The question is what biaxial strain in the (001) plane brings the in-plane stress of TiNbSiGe (Pmm2) to -7.45 GPa, give or take 0.70 GPa. It is settled by PBEsol calculations in VASP. The choice is restricted to -2, -1, +1 and +2 %.

The search begins at +1 %, which gives 3.33 GPa. The value so far is too high. Since more stretching needs more tensile stress, the next setting is -2 %, on the side this points to. It gives -7.71 GPa. That is within the tolerance, so the search ends here.